Candidates: 10 crystals that contain titanium. Wanted: a longitudinal speed of sound of 8.41 km/s, allowing 0.20 km/s. Each is calculated in turn with PBEsol in the unnamed plane-wave code.

Before starting, the mean atomic mass of each crystal is available, as follows.

```
candidate,structure,mean atomic mass (u)
TiAl6W,P4/mmm,49
Ti2N,P-31m,37
TiCrCN,P4/mmm,31
TiNb2Si6,C222,45
Ti2AlMo,P4/mmm,55
ZrTiCo2Bi2,P-4m2,112
La2TiPbO6,R-3,63
TiCu4Pt,F-43m,83
Ti2VC3,I4/mmm,30
Ti2NiMo,P4/mmm,63
```

Guide for the search: among crystals that contain titanium, the mean atomic mass and the longitudinal speed of sound have mostly moved in opposite directions in earlier results, a higher mean atomic mass going with a lower longitudinal speed of sound.

For Ti2VC3, taken first, the calculated longitudinal speed of sound is 10.22 km/s. Going to a higher mean atomic mass because the value is too high: Ti2AlMo, mean atomic mass 55 u, result 6.28 km/s. Too low, so next a crystal with a lower mean atomic mass: Ti2N (mean atomic mass 37 u), which gives 8.36 km/s. Match found: this is the crystal that was looked for. Search closed.